Matching a wanted Young's modulus among crystals that contain hafnium

Our task is to find, among 10 crystals that contain hafnium, a crystal whose Young's modulus is 344.8 GPa, within 10.0 GPa. Each candidate is calculated in turn with MACE-MPA-0, using MACE.

Below is the volume per atom of each candidate, taken from earlier calculations.

| candidate | structure | volume per atom (Å³) |
|---|---|---|
| Zr2HfWS8 | C2/m | 21.97 |
| Hf2NbCN2 | I4mm | 11.67 |
| Hf4P3C | Pmmm | 16.39 |
| HfCdO3 | R32 | 13.53 |
| Zr2Hf4C3N3 | C2/m | 12.27 |
| ZrHfGe2O8 | Pmmm | 11.53 |
| HfTiN2 | P4/nmm | 10.79 |
| Ba3Hf2PbO9 | P4/mmm | 15.39 |
| ZrHf2NbN4 | Pmm2 | 11.69 |
| ZrHfCo3NiSi4 | P2 | 13.57 |

Among crystals that contain hafnium, a larger volume per atom has mostly gone together with a lower Young's modulus in earlier results, and this guides our choice.

1. We begin with Zr2HfWS8, for which the calculation gives 61.1 GPa.
2. This is too low, so we turn to a crystal with a smaller volume per atom: Zr2Hf4C3N3, whose volume per atom is 12.27 Å³. It gives 351.3 GPa.

This crystal meets the requirement, which completes the search.